At what share of Al replaced by Ga does Al4CO4 (Cmc2_1) reach a lattice parameter c of 9.40 Å, within 0.01 Å? Calculations with PBEsol in SIESTA can answer that, as follows. Only the following settings can be run: 0, 37.5, 50, 87.5 and 100 %.

At 50 % the result is 9.30 Å. The value is below the target. With only one point the direction is unknown, so I tried 100 % next, which gives 9.43 Å. From a straight line through the two most recent results, the target should be at about 88 %. The run at 87.5 %, as close as possible to that, gives 9.40 Å. That counts as a match for the target, and the search is finished after three runs.